Among 10 crystals of three elements, one with an effective electron mass of 0.38 mₑ within 0.01 mₑ is sought. Each candidate is calculated separately using revPBE+D3(BJ) in VASP 6.6.1.

For each candidate, the minimum direct gap is already known from earlier calculations and is shown in the table.

| candidate | structure | minimum direct gap (eV) |
|---|---|---|
| RbBiO2 | R-3m | 1.7 |
| SrMg2F6 | P-3m1 | 6.5 |
| AgHF2 | R-3m | 1.8 |
| Al2SbAs | R3m | 0.6 |
| KBiO2 | R-3m | 1.8 |
| SrCa2F6 | P-3m1 | 7.4 |
| CaZn5O6 | P3m1 | 0.9 |
| MgSnO2 | P2_1/m | 2.2 |
| Al3Sb2As | Imm2 | 1.2 |
| Al2TeSe | R3m | 1.3 |

The choice was guided by earlier results for crystals of three elements, in which a larger minimum direct gap mostly comes with a larger effective electron mass.

Starting with AgHF2, the calculated effective electron mass is 0.59 mₑ.

Because the result is too high, Al2SbAs is calculated next, as its minimum direct gap of 0.6 eV is smaller. It gives 0.12 mₑ.

From the last two results, a linear estimate gives roughly 1.3 eV for the minimum direct gap. The candidate left that comes nearest is Al2TeSe (1.3 eV). It gives 0.37 mₑ.

This crystal is therefore the one that was looked for.